We seek the strain along [0001] under uniaxial stress at which the effective hole mass of ScAl2BiO6 (R3) equals 1.685 mₑ to within 0.010 mₑ. The calculations use mBJ as implemented in VASP 6.6.1. All structures used here were relaxed beforehand with PBE. Runs are limited to -1.6, -0.8, 0, +0.8 and +1.6 %, and no intermediate settings are available.

A first calculation is made at 0 % and gives 1.797 mₑ. This is too high, and a single run does not show which way to go, so a second run is made at -0.8 %. It gives 1.775 mₑ.

Since the last step moved toward the target but fell short, the next setting is -1.6 %, further along. The result is 1.691 mₑ. This agrees with the target of 1.685 mₑ within the tolerance, and the search ends after three runs.